Calculations with PBEsol in Elk 10.4.9 are used to find at which biaxial strain in the (111) plane the Fermi velocity of Mo (bcc) comes to 7.951 ×10⁵ m/s, within 0.009 ×10⁵ m/s. The geometries used here come from a prior r2SCAN relaxation. Calculations can be done at -2.25, -1.5, -0.75 and 0 % only.

The search begins at 0 %, which gives 7.852 ×10⁵ m/s.
The first run used a setting at one end of the range. Its result was too low. Only settings on one side remain, so the next run uses -0.75 %. It gives 7.902 ×10⁵ m/s.
A linear estimate from the last two runs puts the target near -1.48 %. We run at -1.5 %, the closest setting, and get 7.956 ×10⁵ m/s.
The result meets the target of 7.951 ×10⁵ m/s within the tolerance. The search ends after three runs.